The mean nearest-neighbour distance of crystals with the cubic perovskite structure: a search for a target value

We seek, among 9 crystals with the cubic perovskite structure, a crystal with a mean nearest-neighbour distance of 2.052 Å. A deviation of 0.050 Å is accepted. Each candidate is calculated separately with PET-OMat-S, using UPET.

Each candidate is listed with its mean atomic mass, which is known beforehand.

| candidate | mean atomic mass (u) |
|---|---|
| CsSrF3 | 55.5 |
| LaTiO3 | 47.0 |
| LaTlO3 | 78.3 |
| YScO3 | 36.4 |
| YMnS3 | 48.0 |
| CaVO3 | 27.8 |
| ZnCuH3 | 26.4 |
| CsSnI3 | 126.5 |
| CsPbI3 | 144.2 |

For crystals with the cubic perovskite structure, earlier results indicate that the mean atomic mass and the mean nearest-neighbour distance tend to rise together. This informs which candidate to try. A first calculation, for YMnS3, gives a mean nearest-neighbour distance of 2.486 Å. Too high. We move to a lower mean atomic mass and select ZnCuH3, with 26.4 u. There the value is 1.904 Å. A straight line through the two latest results suggests a mean atomic mass of about 31.9 u. Since CaVO3 lies nearest, at 27.8 u, it is calculated next. The value is 2.085 Å. This is the crystal we were looking for.